Which of the crystals of space group P3m1 has the minimum direct gap we want?

Calculations with PBEsol+D3(BJ) in GPAW 26.7.0 are made one candidate at a time, to find which of 16 crystals of space group P3m1 has a minimum direct gap of 1.310 eV, within 0.100 eV. The table below lists the mean nearest-neighbour distance of each candidate, taken from earlier calculations.

| candidate | mean nearest-neighbour distance (Å) |
|---|---|
| Zn2SeS | 2.333 |
| SnC | 2.161 |
| CaZn2SeS2 | 2.368 |
| Al2BP3 | 2.155 |
| Al3Sb2As | 2.538 |
| SiC | 1.879 |
| Zn3HgSe4 | 2.439 |
| Zn3BeTe4 | 2.521 |
| B3SbAsP | 2.027 |
| Cd3SnTeSe3 | 2.671 |
| GaInP2 | 2.399 |
| Al4Ga2As5P | 2.415 |
| Ga4TeSeS2 | 2.421 |
| Zn4TeSe3 | 2.435 |
| GeC | 1.971 |
| Zn2CdSeS2 | 2.342 |

Previous results offer a hint for crystals of space group P3m1: where the mean nearest-neighbour distance is larger, the minimum direct gap is mostly smaller.

1. The first candidate is Zn4TeSe3, and its minimum direct gap comes out as 0.590 eV.
2. To bring the value up, a crystal with a smaller mean nearest-neighbour distance is chosen: SnC, at 2.161 Å. It gives 0.967 eV.
3. Going by a straight line through the last two results, the target should sit at a mean nearest-neighbour distance of about 1.912 Å. Next comes SiC (1.879 Å), giving 2.744 eV.
4. A straight line through the last two results puts the target at a mean nearest-neighbour distance of about 2.107 Å. Of the candidates left, Al2BP3 comes nearest (2.155 Å), and it gives 1.267 eV.

This crystal fits, and the search ends here.